Target: a mean nearest-neighbour distance of 2.74 Å, within 0.06 Å, for one of 14 crystals of space group P6/mmm. Calculations are done one at a time with PET-OMAD-S in UPET. Known mean atomic masses of the candidates:

| candidate | mean atomic mass (u) |
|---|---|
| LiZn2 | 46 |
| RbK3Se2 | 60 |
| Zr5Hf | 106 |
| NbGa2 | 77 |
| ScBe5 | 15 |
| LuYCo6B4 | 55 |
| BaSn5 | 122 |
| CuC6 | 19 |
| InH2Cl | 38 |
| LaGa2 | 93 |
| NaCdC12 | 20 |
| HfAl3B8 | 29 |
| BaHfIr6Si4 | 132 |
| LaYRu6B4 | 73 |

For crystals of space group P6/mmm, earlier results link a higher mean atomic mass with a larger mean nearest-neighbour distance in most cases. Candidates are picked with this in mind.

Starting with LaYRu6B4, the mean nearest-neighbour distance comes out at 2.31 Å. The result lies below the target. The next candidate therefore has a higher mean atomic mass: Zr5Hf, at 106 u, which gives 2.95 Å. The last two results, joined by a straight line, point to a mean atomic mass of about 95 u. Taking LaGa2, at 93 u, gives 2.74 Å. This is the crystal that was looked for, so the search stops here.